Using GPAW with PBEsol, I searched for the strain along [11-20] under uniaxial stress at which the uniaxial stress of AlGa5As2P4 (P3m1) comes to 0.780 GPa, within 0.200 GPa. Calculations were possible at -1.6, -0.8, +0.8 and +1.6 %, and at no other settings.

First run at +1.6 %: 1.740 GPa. The value so far is too high. Since more stretching needs more tensile stress, the next run goes to +0.8 %, which gives 0.890 GPa. Close enough to the target of 0.780 GPa. Done after two runs.